Biaxial strain in the (001) plane required for a target strain normal to the plane of NaBiP2Se6 (P2_1)

Calculations with MACE-MPA-0 in MACE determine the biaxial strain in the (001) plane at which the strain normal to the plane of NaBiP2Se6 (P2_1) comes to 0.70 %, within 0.10 %. Settings other than -1, -0.5, +0.5 and +1 % are not available.

The first run, at −0.5 %, gives 0.51 %.

The current value is too low. It is known that a crystal that is stretched in a plane usually gets thinner across it, so the search moves to −1 % and obtains 1.02 %.

Between the neighbouring settings −1 % and −0.5 %, the results pass the target 0.70 % without either coming within the tolerance. Setting −0.5 % comes closest, with 0.51 %. By linear interpolation the target would be reached at about −0.69 %.